The question is at which biaxial strain in the (001) plane the volume per atom of Ta2Nb2CN3 (I4/mmm) reaches 11.34 Å³, within 0.04 Å³. I approached it with r2SCAN calculations in VASP. The available settings are limited to -1.5, 0, +1.5 and +3 %, so the answer has to be taken from among these.

At 0 %, the calculation gives 10.84 Å³. Because stretching a crystal usually gives it more volume, and the current value is too low, the appropriate next step is +1.5 %. The run there gives 11.09 Å³. A straight line through the last two runs reaches the target at about +3.0 %. The nearest available setting is +3 %, which gave 11.35 Å³. This meets the target within the tolerance. The search is complete after three runs.